The aim is to find the strain along [0001] under uniaxial stress at which SiC (P6_3mc) has a c-axis lattice thermal conductivity at 300 K of 240.64 W/(m K), to within 2.00 W/(m K). Runs are made with PET-OMAD-S in UPET. Possible runs are restricted to the settings -0.8, 0, +0.8 and +1.6 %.

Run 1 is at +0.8 %. It gives 257.36 W/(m K). The value is above the target. With a single point the direction is not yet known, so we try +1.6 % next and get 241.34 W/(m K). This is within the tolerance, so the search stops here.